Which of 10 crystals that contain chromium has a maximum atomic spin moment of 0.749 μB, within 0.050 μB? The maximum atomic spin moment is calculated for one candidate at a time, with PBEsol in Quantum ESPRESSO.

The mean nearest-neighbour distance of each candidate is known from earlier calculations. The table below lists them.

```
candidate	structure	mean nearest-neighbour distance (Å)
YCrO3	Pnma	2.0226
Cr2Se3	R-3	2.4836
YCrO4	I4_1/a	1.8107
HfTiCrN3	I4mm	2.0334
Ta2CrC2	R-3m	2.1122
Zr3HfCr2N6	P-3m1	2.1893
HfTiCrN3	Imm2	2.0900
Cr2AlCuSe6	R3	2.4773
Li2CrF6	P4_2/mnm	1.8632
CrAuO2	R-3m	2.0038
```

The search relies on earlier results for crystals that contain chromium. In these, the maximum atomic spin moment is mostly larger where the mean nearest-neighbour distance is larger.

Candidate 1 is CrAuO2. The calculated maximum atomic spin moment is 2.379 μB. The result is above the target. YCrO4 has a smaller mean nearest-neighbour distance (1.8107 Å) and is tried next. It gives 0.748 μB. This is the crystal the search was for. The search ends.